The question is at which pressure the mean nearest-neighbour distance of Co3NiSi4 (R3) reaches 2.3021 Å, within 0.0020 Å. I answer it with SevenNet-l3i5 calculations in SevenNet 0.13.0. I can run the calculations at 0, 4, 8 and 12 GPa and at no other settings.

The first run, at 0 GPa, gives 2.3225 Å. At this point the result is too high, and pressure usually brings the atoms closer together. That points to 4 GPa, and the run there gives 2.3122 Å.

A straight line through the last two runs reaches the target at about 7.9 GPa. The nearest setting available is 8 GPa, and it gives 2.3019 Å. This lies within the tolerance, so I stop the search.